This protocol describes a search for the biaxial strain in the (0001) plane at which the strain normal to the plane of MgS (P6_3mc) equals 1.0 % within 0.2 %. All runs use LDA in SIESTA. Each run must use one of the settings -2, -1, +1 and +2 %. Other settings are not available.

Run 1 is made at +2 %. Result: −2.0 %.

Known from physics: a crystal that is stretched in a plane usually gets thinner across it. With the current value too low, the search moves to −1 % and obtains 0.9 %.

Since this value is within the tolerance, we stop here, after two runs.